# A search among films that contain cadmium for a wanted ionisation energy

Among 16 films that contain cadmium, which one has an ionisation energy of 5.86 eV, within 0.05 eV? To answer this, we calculate the ionisation energy with PBEsol in Quantum ESPRESSO 7.5, one candidate after another.

Each candidate's band gap is available from earlier calculations. These values appear in the table that follows.

| candidate | crystal structure | film | band gap (eV) |
|---|---|---|---|
| CdF2(111) | fluorite | 15.6 Å | 3.03 |
| CdSiP2(11-20) | R3m | 3.9 Å | 1.34 |
| CdTe(110) | zinc blende | 13.8 Å | 1.22 |
| Cd3Hg2Te5(100) | I-4m2 | 9.2 Å | 0.93 |
| Cd3Se2S(11-20) | P-3m1 | 7.9 Å | 0.57 |
| Mg2CdO3(010) | Immm | 6.7 Å | 1.86 |
| Zn3Cd2Te2S3(11-20) | R3m | 4.1 Å | 2.49 |
| Cd3Te2S(10-10) | – | 12 Å, S at the surface | 1.00 |
| Cd2SeS(11-20) | P3m1 | 10.5 Å | 1.49 |
| Cd3HgTe4(010) | Cm | 11.5 Å | 1.16 |
| MgZnCd2S4(010) | Cm | 8.0 Å | 2.31 |
| MgZn3CdSe5(100) | Imm2 | 8.2 Å | 1.75 |
| MgZnCd3Te5(11-20) | R3m | 9.0 Å | 1.66 |
| Zn2Cd2Te3S(11-20) | – | 9 Å, S at the surface | 1.39 |
| CdHg2Te3(11-20) | P3m1 | 9.2 Å | 0.81 |
| ZnCd4Se3S2(100) | Imm2 | 4.2 Å | 2.06 |

We draw on earlier results for films that contain cadmium. In these, a larger band gap usually comes with a higher ionisation energy. The search is guided accordingly. The first candidate is Cd3HgTe4(010). Its ionisation energy comes out as 5.24 eV. The value is too low. A larger band gap is called for, so MgZnCd3Te5(11-20) comes next (1.66 eV). The result is 5.38 eV. The result lies below the target. We therefore turn to a crystal with a larger band gap: ZnCd4Se3S2(100), at 2.06 eV. Its value is 5.83 eV. With this result the target is met. The search ends here.